For AlCl3 (C2/m) we search for the biaxial strain in the (001) plane that gives a strain normal to the plane of 0.331 % within 0.040 %. Each run is a revPBE+D3(BJ) calculation in CP2K. The setup allows runs at -2, -1, +1 and +2 % and at nothing in between.

Starting point: +1 %, which gives -0.196 %. Our last value was too low, and since a crystal that is stretched in a plane usually gets thinner across it, we know where to look next. The run at -2 % gives 0.410 %.

Since the results at -2 % and +1 % bracket the target, we pick -1 %, which lies between them, and get 0.202 %. We stop here with no setting that works. The results for -2 % and -1 % lie on either side of 0.331 %, and these two settings are next to each other, so there is nothing in between to try. Neither is within the tolerance. The closest is -2 %, giving 0.410 %, and a straight line between the two results crosses the target at about -1.6 %.